This memo records a search among 13 crystals of space group R3m for an effective electron mass of 0.33 mₑ within 0.04 mₑ, calculating one candidate at a time with rev-vdW-DF2 in VASP 6.6.1.

Band gap for each candidate, from earlier calculations:

| candidate | band gap (eV) |
|---|---|
| Sb2TeSe2 | 0.320 |
| GaBAsP | 0.673 |
| Sb2TeO2 | 0.311 |
| MoSe2 | 0.820 |
| NbPb3PO8 | 2.843 |
| BiSbSeS2 | 0.298 |
| Ga2SeS | 1.042 |
| MgSn3O4 | 1.114 |
| InPO3 | 0.863 |
| VPb3PO8 | 3.089 |
| AlInAsCl | 1.160 |
| TaPb3PO8 | 2.811 |
| InBi3S6 | 0.745 |

The choice of candidate follows a trend seen in earlier results for crystals of space group R3m. There, a larger band gap mostly comes with a larger effective electron mass. First run: AlInAsCl, giving 0.50 mₑ. To bring the value down, a crystal with a smaller band gap is taken: GaBAsP, at 0.673 eV. Its result is 0.31 mₑ. Result accepted: GaBAsP, with 0.31 mₑ. This meets the target of 0.33 mₑ after two runs.